Using LAK in VASP, I searched for the pressure that gives HfWO5 (I4mm) a minimum direct gap of 2.131 eV, within 0.010 eV. The calculations start from structures previously relaxed with PBE. My calculations cover 0, 3, 6 and 9 GPa and nothing else.

At 0 GPa, the first result is 2.090 eV. The first run uses the setting at one end of the range and gives a value that is too low. Only settings on one side remain, so 3 GPa comes next. It gives 2.159 eV. Between 0 GPa and 3 GPa there is no further setting to try, and the target of 2.131 eV lies between their results. Neither result is within the tolerance, so I report the closer one, 3 GPa, with 2.159 eV. Linear interpolation suggests the target would be reached at about 1.8 GPa.